We have 12 crystals that contain sulfur, and we want to find one with a volume per atom of 26.729 Å³, within 0.500 Å³. The volume per atom is calculated with PBE+D3(BJ) in VASP, one candidate at a time. Before we start, it helps to look at the known mean atomic mass of each candidate, listed below.

| candidate | structure | mean atomic mass (u) |
|---|---|---|
| In3TeSeS | Cm | 97.18 |
| Bi2Sb6Te10SeS | Pm | 126.78 |
| ZrHf3S8 | P2/m | 73.60 |
| HfMoS4 | Pm | 67.11 |
| Hg3Bi2S2Cl8 | C2/m | 91.16 |
| TiPtMo2S8 | P3m1 | 57.61 |
| WS2 | R3m | 82.65 |
| In3Sb3Te4SeS4 | Cm | 95.16 |
| WMo3S8 | P6_3/mmc | 60.68 |
| Zr4Se5S3 | P3m1 | 71.33 |
| NbWS4 | C2/m | 67.50 |
| AlPS4 | P-42c | 31.03 |

When we choose among the candidates, a pattern from earlier results helps. In crystals that contain sulfur, those with a higher mean atomic mass mostly also have a larger volume per atom.

The first candidate is Bi2Sb6Te10SeS. Its volume per atom comes out as 30.754 Å³.

To bring the value down, a crystal with a lower mean atomic mass is needed. In3TeSeS, with a mean atomic mass of 97.18 u, gives 30.537 Å³.

Since the value exceeds the target, the next candidate should have a lower mean atomic mass. The calculation for WS2, whose mean atomic mass is 82.65 u, gives 17.365 Å³.

The last two results define a straight line, and that line meets the target at a mean atomic mass of about 92.98 u. Of the remaining candidates, Hg3Bi2S2Cl8, with 91.16 u, is the best match. It gives 26.774 Å³.

We can stop here: this crystal meets the target of 26.729 Å³.